The question was which of 11 crystals of space group Amm2 has a minimum direct gap of 0.6 eV, within 0.1 eV. I calculated the minimum direct gap one candidate at a time with RPBE in GPAW. For the geometries, I used structures relaxed with PBEsol. The table gives the mean atomic mass, known beforehand, for each candidate.

```
candidate     mean atomic mass (u)
Sr2ZrHfO6                       54
Ge2Pb4TeSe4S                   121
Al2In2SbP3                      62
ZnBe3O4                         20
Mg5ZnBiAsP2                     53
BaCaZr2O6                       46
CaZr2PbO6                       53
ZrTiPb2O6                       65
Ag2BrCl                         83
CsPbBr3                        116
Mg2Pb4TeSe4S                   113
```

Among crystals of space group Amm2, a higher mean atomic mass has mostly gone with a smaller minimum direct gap in earlier results. That steered which candidate I picked next.

Starting with CsPbBr3, I got a minimum direct gap of 1.8 eV.

The value was above the target. Going to a higher mean atomic mass meant Ge2Pb4TeSe4S, at 121 u, which gave 0.6 eV.

Since this is within the tolerance, this crystal is the answer, found after two runs.